### Matching a wanted elastic constant C12 within a set of crystals that contain sodium

This brief records a search among 10 crystals that contain sodium for an elastic constant C12 of 78.5 GPa (tolerance 2.0 GPa). Each candidate is calculated in turn with UPET at the PET-OMat-S level.

The mean nearest-neighbour distance of each candidate is known from earlier calculations and is listed below.

| candidate | structure | mean nearest-neighbour distance (Å) |
|---|---|---|
| Na2ZnGe | F-43m | 2.95 |
| NaNi4Sb12 | Im-3 | 2.65 |
| NaPb | CsCl type | 3.34 |
| NaCl | rock salt | 2.85 |
| NaIn2 | P6/mmm | 3.15 |
| NaAsTeSe | P3m1 | 2.68 |
| NaRhGe3 | I4mm | 2.61 |
| NaFe2Sb2 | I4/mmm | 2.73 |
| Na5BrCl4 | I4/mmm | 2.83 |
| NaNbO2 | P6_3/mmc | 2.23 |

The selection is guided by a trend seen in earlier results for crystals that contain sodium: those with a larger mean nearest-neighbour distance tend to have a lower elastic constant C12.

For the first candidate, NaIn2, the elastic constant C12 comes out as 18.0 GPa. Since the value falls short of the target, the next candidate has a smaller mean nearest-neighbour distance. This is NaNbO2 (2.23 Å), which yields 77.4 GPa. This crystal therefore meets the requirement, and the search concludes after two runs.